The aim is to find the biaxial strain in the (11-20) plane at which the band gap of Al2GaP3 (P3m1) reaches 2.04 eV, to within 0.01 eV. Calculations with HSE06@PBE in GPAW 26.7.0 are used for this. The crystal structures had been relaxed beforehand with PBEsol. The choice of setting is confined to -1.5, -1, -0.5 and 0 %.

The first run, at 0 %, gives 2.26 eV.
The first run used a setting at one end of the available range, and its value was too high. Only settings on one side therefore remain, and the next is −0.5 %, which gives 2.21 eV.
Moving on in the same direction to −1 % gives 2.14 eV.
The straight line through the two most recent runs meets the target at about −1.71 %. At −1.5 %, the nearest setting, the result is 2.05 eV.
That meets the target of 2.04 eV within the tolerance, and the search stops after four runs.